This search looked for the biaxial strain in the (001) plane that brought the mean nearest-neighbour distance of LiPd (CsCl type) to 2.5654 Å, within 0.0010 Å, using r2SCAN calculations in GPAW. Runs were possible only at -1, 0, +1 and +2 %.

A first run was made at +1 %, giving 2.5783 Å.

The last value was too high. The next setting, -1 %, was taken from the side indicated by the fact that stretching a crystal usually moves its atoms apart, and the run gave 2.5661 Å. That value was close enough to 2.5654 Å, and the search stopped there, having taken two runs.